### A search over the share of Ni replaced by Pt for a wanted transverse speed of sound of AlNi3 (Cu3Au type)

We look for the share of Ni replaced by Pt that brings the transverse speed of sound of AlNi3 (Cu3Au type) to 3.115 km/s within 0.080 km/s, calculating with r2SCAN in the unnamed plane-wave code. The possible settings for a run are limited to 0, 16.7, 50, 83.3 and 100 %, so the answer has to be found among these values.

Starting at 16.7 %, the result is 3.271 km/s. The value lies above the target, and a single point does not tell the direction, so we try 50 % next and obtain 2.880 km/s. The target of 3.115 km/s lies between the results for 16.7 % and 50 %, which are neighbouring settings, but neither result is within the tolerance. The closest is 16.7 %, with 3.271 km/s. A straight line between the two results reaches the target at about 30 %.